Among 9 crystals of space group Pnnm, which one has a volume per atom of 13.3 Å³ to within 0.4 Å³? I find out by calculating candidates one by one with PBE+U, in VASP 6.6.1. The table below gives the known mean atomic mass of all candidates.

```
candidate	mean atomic mass (u)
Rb2Ni6O7	42
Na2LiVO3	22
K3ScCo2O6	31
SrGd2Tl2P4	104
Fe3B2O6	26
CaGd2Au7Si4	132
Mn2FeB2O6	26
Rb3GdB2O6	44
Cs3TmFe2O6	65
```

Among crystals of space group Pnnm, a higher mean atomic mass has mostly gone with a larger volume per atom in earlier results. I let this guide which candidate to try. A first calculation, for CaGd2Au7Si4, gives a volume per atom of 19.4 Å³. Since the result lies above the target, I choose a candidate with a lower mean atomic mass. It is SrGd2Tl2P4 (104 u), and the result is 27.8 Å³. With SrGd2Tl2P4 the value moved the wrong way, which shows that mean atomic mass is not the only factor. I carry on. To bring the value down I take Na2LiVO3, whose mean atomic mass of 22 u is lower. It yields 13.5 Å³. This is the crystal I was looking for.